Selection of a crystal with a given electronic permittivity from a set of crystals that contain carbon

Which of 15 crystals that contain carbon has an electronic permittivity of 2.55, to within 0.20, is determined by calculating one candidate after another with PBEsol in the unnamed plane-wave code.

The candidates are listed below together with their band gap, taken from earlier calculations.

| candidate | band gap (eV) |
|---|---|
| Si4GeC5 (I-4) | 1.4 |
| HfSi7C8 (Pm) | 1.7 |
| ZnCdC2O6 (R-3) | 3.3 |
| ZnCdC2N4 (P-3m1) | 2.1 |
| Zn2CdC3N6 (C2/m) | 2.1 |
| CuAg2Se2C3SN3 (Cm) | 1.8 |
| CuBC4N4 (P-43m) | 3.3 |
| MgCN2 (R-3m) | 3.7 |
| LiCSN (R3m) | 4.3 |
| Mg2ZnC3N6 (C2/m) | 2.9 |
| LiC (Immm) | 3.2 |
| CaCO3 (R-3c) | 5.0 |
| BaMgC4 (Cmmm) | 1.6 |
| CO2 (P2_1/c) | 6.3 |
| Ga4CN2O (I-42m) | 1.6 |

The choice of the next candidate was guided by earlier results for crystals that contain carbon, according to which the electronic permittivity mostly falls as the band gap rises.

The first candidate is Mg2ZnC3N6, for which an electronic permittivity of 3.90 is obtained. As the value exceeds the target, a candidate with a larger band gap is chosen, namely LiCSN (4.3 eV), which yields 2.58. As this value lies within the tolerance of the target, the search among the crystals was concluded with this candidate.